For NbSiC2 (P3m1), the biaxial strain in the (0001) plane is sought at which the mean nearest-neighbour distance equals 1.9783 Å to within 0.0009 Å. Each run uses PET-OMat-S in UPET. Calculations are available only at -1.6, -0.8, 0, +0.8 and +1.6 %.

The first run, at -1.6 %, gives 1.9642 Å.

Given that stretching a crystal usually moves its atoms apart and that the present value is too low, the next run uses 0 %. Its result is 1.9752 Å.

A linear estimate from the last two runs places the target near +0.45 %. The closest setting that can be run is +0.8 %, and it gives 1.9786 Å.

This run is within the tolerance, and the search concludes after three runs.